The aim is to find the biaxial strain in the (11-20) plane for which Al2Ga3InN6 (R3) has a minimum direct gap of 3.34 eV, with a tolerance of 0.01 eV. Each run is a calculation with HSE06@PBE in GPAW. The structures used here are not relaxed with the same method. They were relaxed earlier with r2SCAN. Calculations are available only at the following settings: -3, -2, -1 and 0 %.

The first run, at 0 %, gives 3.21 eV.

The first run was made at an extreme setting, and the result was below the target. Only one side of the range is left to try. With -2 % the value is 3.34 eV. The result lies within the tolerance, and no further runs are needed.